**Which biaxial strain in the (001) plane gives Al4NiCu2Pt (Pmmm) the right mean nearest-neighbour distance**

So, for Al4NiCu2Pt (Pmmm): which biaxial strain in the (001) plane brings its mean nearest-neighbour distance to 2.5399 Å, to within 0.0006 Å? We'll work it out with r2SCAN, using VASP. Keep in mind that the choices are -2, -1, 0, +1 and +2 %. We can't do a run at any other setting.

First try: +2 %, which gives 2.5607 Å. The value so far is too high, and we know that stretching a crystal usually moves its atoms apart. That points us to 0 %, which gives 2.5453 Å. The linear estimate from the last two runs puts the target at about -0.7 %. At -1 %, the nearest option, we get 2.5398 Å. That's within the tolerance of the target, so we can stop here.